Finding the biaxial strain in the (0001) plane at which LaCoO3 (R-3c) has a given density

The task is to find the biaxial strain in the (0001) plane at which LaCoO3 (R-3c) has a density of 7.562 g/cm³. A deviation of 0.008 g/cm³ is allowed. Each run is a calculation with PBEsol, done in SIESTA 5.4.2. The runs can be done at -1, -0.5, 0, +0.5 and +1 %. No other settings are possible.

We start at 0 %. The result is 7.515 g/cm³. The value so far is too low. We know that stretching a crystal usually lowers its density. So the next setting is -0.5 %, on the side this points to. It gives 7.557 g/cm³. With 7.557 g/cm³, the run at -0.5 % meets the target. The search is over after two runs.